The aim is to find the pressure at which the density of Sn3PbTe4 (Pm-3m) reaches 7.02 g/cm³, to within 0.04 g/cm³. This is answered with HSE06 calculations in VASP. It should be borne in mind that the workflow permits runs at 0, 1.5, 3 and 6 GPa alone.

A first calculation at 0 GPa returns 6.81 g/cm³. It is known that pressure raises the density. With the present value too low, the search therefore moves to 3 GPa, which returns 7.24 g/cm³. A straight line through the last two runs reaches the target at about 1.5 GPa. The nearest available setting is 1.5 GPa, which gives 7.03 g/cm³. With this the target of 7.02 g/cm³ is met to within tolerance, and no further runs are needed.